## Finding the biaxial strain in the (0001) plane that gives MoTe2 (P6_3/mmc) the density we want

At what biaxial strain in the (0001) plane does the density of MoTe2 (P6_3/mmc) reach 7.488 g/cm³, to within 0.020 g/cm³? In this example we answer that question with rev-vdW-DF2 calculations in VASP 6.6.1. You cannot pick any setting you like, though. A run can be carried out at 0, +1.5, +3 and +4.5 % only.

We begin at 0 %, which gives 7.667 g/cm³. So far the value is too high. Since stretching a crystal usually lowers its density, the next setting to try is +1.5 %, which gives 7.501 g/cm³. This lies within the tolerance, so the search is finished after two runs.